We have 9 crystals of space group Pm and want one with a longitudinal speed of sound of 3.31 km/s, give or take 0.06 km/s. The longitudinal speed of sound is obtained from Stillinger-Weber calculations in LAMMPS, for one candidate after another.

Earlier calculations give the following values of mean nearest-neighbour distance for the candidates.

```
candidate     mean nearest-neighbour distance (Å)
Zn3Cd3Te4Se2                               2.5965
Hg4TeSe2S                                  2.6041
ZnCd4HgTe6                                 2.7471
Hg4TeSeS2                                  2.5810
ZnCd3Te2S2                                 2.5201
ZnCd2HgSe2S2                               2.4909
Hg6TeSe3S2                                 2.5909
ZnCd4HgS6                                  2.4651
ZnCd3SeS3                                  2.4555
```

In earlier results for crystals of space group Pm, candidates with a larger mean nearest-neighbour distance have mostly had a lower longitudinal speed of sound, which points the search in a useful direction.

1. Our first choice is Zn3Cd3Te4Se2. Its longitudinal speed of sound is 3.92 km/s.
2. Too high. The next candidate, ZnCd4HgTe6, has a larger mean nearest-neighbour distance (2.7471 Å) and gives 3.35 km/s.

Since the result lies within the tolerance, this is the crystal sought and no further candidates need checking.